# Which biaxial strain in the (111) plane gives the wanted density for CdS (zinc blende)

The task is to find the biaxial strain in the (111) plane at which the density of CdS (zinc blende) reaches 4.440 g/cm³, within 0.020 g/cm³. Calculations with PBE in CP2K answer it. The search is limited to -3, -1.5, 0, +1.5 and +3 %. Runs cannot be made at any other setting.

At −3 %, the first calculation gives 4.752 g/cm³. The value so far is too high. It is known that stretching a crystal usually lowers its density. The next setting is therefore 0 %. It gives 4.586 g/cm³. The last two runs define a straight line. It meets the target near +2.6 %. The run is made at +3 %, the nearest setting, and gives 4.431 g/cm³. This lies within the tolerance. The search took three runs.